Worked solution: matching the effective electron mass of GaP (wurtzite) by choice of biaxial strain in the (0001) plane

Question: for which biaxial strain in the (0001) plane is the effective electron mass of GaP (wurtzite) equal to 0.302 mₑ, within 0.007 mₑ? I settle it with calculations at the r2SCAN level in the unnamed plane-wave code. For the calculations, I am limited to -1.5, -0.75, +0.75 and +1.5 %.

The first run, at -1.5 %, gives 0.324 mₑ. Starting from the extreme setting gave a value that is too high, so I move inward to +0.75 %. The result is 0.186 mₑ. With the target between the values at -1.5 % and +0.75 %, I go to -0.75 % and find 0.305 mₑ. That is close enough to the target of 0.302 mₑ, and I stop. I estimate by interpolation between the runs that exactly 0.302 mₑ corresponds to about -0.712 %.